We sought the crystal among 11 crystals that contain hydrogen whose formation energy is -1.62 eV/atom, within 0.06 eV/atom. The formation energy was calculated for one candidate at a time with PBE+D3(BJ) in CP2K. The mean atomic mass of each candidate is already known and is listed below.

| candidate | structure | mean atomic mass (u) |
|---|---|---|
| MgZnH4O4 | C2/m | 15.77 |
| LiHO | P4/nmm | 7.98 |
| AgBiH4O4 | P2/m | 38.49 |
| LiPH2O2 | C2/m | 11.99 |
| CaPbH4 | Pmn2_1 | 41.88 |
| SrCaH4 | Pmn2_1 | 21.96 |
| CsSbH2O4 | P2_1 | 40.09 |
| Ba2CaSnH8 | P4mm | 36.79 |
| AlH3O3 | P2_12_12_1 | 11.14 |
| Ag2HN | R3m | 57.69 |
| LiHO | Cmcm | 7.98 |

Earlier results for crystals that contain hydrogen show that those with a higher mean atomic mass mostly have a higher formation energy. This trend guides the choice of candidates.

The first calculation, for LiPH2O2, gave -1.38 eV/atom.

The last result exceeded the target. We therefore moved to a lower mean atomic mass and calculated LiHO (P4/nmm) (7.98 u), obtaining -1.61 eV/atom.

It is therefore the crystal that was looked for. The search required two runs.